We search 11 crystals that contain tantalum for one with a formation energy of -0.9928 eV/atom to within 0.0400 eV/atom. Candidates are calculated one after another using PBEsol in the unnamed plane-wave code.

The volume per atom of each candidate is known from earlier calculations and is listed in the following table.

| candidate | volume per atom (Å³) |
|---|---|
| Ta3CN2 (Amm2) | 11.456 |
| Ta3In (P4/mmm) | 18.360 |
| Ta2Ge2SnC (I-4m2) | 21.276 |
| TaCo2Rh (P4/mmm) | 12.510 |
| Ti2Ta2CN (P3m1) | 12.928 |
| Hf2TaC3 (P-3m1) | 11.747 |
| Hf2TaWN2 (P4mm) | 13.995 |
| LiTaO3 (R-3c) | 10.598 |
| Ta6CN2 (P312) | 13.227 |
| Ta3WMo2 (P4/mmm) | 16.383 |
| Hf2Ta3C5 (R-3m) | 11.400 |

Earlier results for crystals that contain tantalum show a tendency for the formation energy to be higher when the volume per atom is larger. This is used to guide the selection.

We start with Ta6CN2, which gives -0.9379 eV/atom.

This is too high, so a crystal with a smaller volume per atom comes next: Ti2Ta2CN, whose volume per atom is 12.928 Å³. It gives -0.9585 eV/atom.

This crystal is therefore the one that was sought, and the search ends after two runs.